## Screening crystals that contain zirconium for a target formation energy

The question is which of 9 crystals that contain zirconium reaches a formation energy of -1.908 eV/atom within 0.100 eV/atom. Calculations with r2SCAN in VASP 6.6.1 address one candidate at a time.

Previously calculated volumes per atom of the candidates are as follows.

| candidate | structure | volume per atom (Å³) |
|---|---|---|
| ZrZn2 | cubic Laves | 16.509 |
| ZrHfSn2O6 | P4mm | 14.238 |
| ZrTiNb4Si12 | P2 | 14.770 |
| ZrHfTi2Si8 | Pm | 15.405 |
| ZrNbPb2O6 | Fm-3m | 13.892 |
| MgZr2ZnO6 | Cm | 11.010 |
| MgZrO3 | P4mm | 14.133 |
| ZrTiMo2Si4 | Pm | 15.050 |
| Zr3Hf2O10 | C2/m | 10.850 |

Guide for the choice: in earlier results on crystals that contain zirconium, those with a larger volume per atom mostly had a higher formation energy.

First candidate: ZrZn2. Its formation energy is -0.323 eV/atom. A candidate with a smaller volume per atom should bring the value down. The next one is ZrHfSn2O6, whose volume per atom is 14.238 Å³, and it gives -2.683 eV/atom. A straight line through the last two results puts the target at a volume per atom of about 14.984 Å³. Nearest among those left: ZrTiMo2Si4 (15.050 Å³), giving -0.493 eV/atom. Linear estimate: target at volume per atom ≈ 14.525 Å³. The closest remaining candidate, ZrTiNb4Si12 at 14.770 Å³, gives -0.527 eV/atom. The search ended without a match. The results so far and the search rule place the wanted volume per atom between 14.238 Å³ and 14.770 Å³. No untried candidate falls in that range. The closest result was for ZrHfSn2O6, at -2.683 eV/atom.